### The maximum zone-centre vibration frequency of CdO (single layer) as a function of biaxial strain in its plane: work so far

For CdO (single layer), the task is to tune the biaxial strain in its plane until the maximum zone-centre vibration frequency is 416 cm⁻¹, within 4 cm⁻¹. Each setting is calculated with SevenNet-l3i5 in SevenNet. Only the settings -2.4, -1.2, 0 and +2.4 % are available for runs.

The search begins at 0 %, with a result of 457 cm⁻¹.

The value is above the target. With only one point we cannot yet see the direction, so the next run was at +2.4 %, giving 418 cm⁻¹. This lies close enough to the target value of 416 cm⁻¹, so no further runs are needed.